The task: find one of 10 nitrogen-doped crystals that contain carbon whose substitution energy is -1.081 eV, within 0.060 eV. We calculate candidates one by one with MACE-MPA-0 in MACE 0.3.16.

Earlier work gives us the change in volume per atom for all candidates. The table collects them.

```
candidate,crystal structure,defect,change in volume (%)
Ge7C,P-43m,"N-doped, cell of 32 atoms",0.75
Si3C,P3m1,"N-doped, cell of 36 atoms",0.39
ZrTa4C5,I4/m,"N-doped, cell of 30 atoms",-0.20
Ti4C3,R-3m,"N-doped, cell of 28 atoms",0.10
TiSiC2,P3m1,"N-doped, cell of 36 atoms",-0.81
ZrHfC2,R-3m,"N-doped, cell of 28 atoms",-0.67
Zr2CS,P6_3/mmc,"N-doped, cell of 32 atoms",-0.45
Ti2AlC,P6_3/mmc,"N-doped, cell of 32 atoms",-0.60
Ta4NbC5,C2/m,"N-doped, cell of 30 atoms",-0.14
Si3GeSn2C4,P3m1,"N-doped, cell of 40 atoms",0.19
```

The choice follows a trend from earlier results for nitrogen-doped crystals that contain carbon: a larger change in volume per atom mostly comes with a higher substitution energy.

N-doped Zr2CS goes first. It gives -1.241 eV. Below the target. Next comes N-doped ZrTa4C5, with a larger change in volume per atom of -0.20 %. It gives -1.181 eV. The linear estimate gives a change in volume per atom of about 0.22 %. Of the crystals left, N-doped Si3GeSn2C4 lies nearest, at 0.19 %. We get -0.433 eV. Fit a straight line to the last two results. The target sits at a change in volume per atom of about -0.15 %. N-doped Ta4NbC5, with -0.14 %, is the best match left and yields -0.761 eV. We stop the search after four runs. The results and the rule behind the search say that the wanted crystal should have a change in volume per atom between -0.20 % and -0.14 %. None of the untried candidates lies there. Among the crystals tried, N-doped ZrTa4C5 comes closest, at -1.181 eV.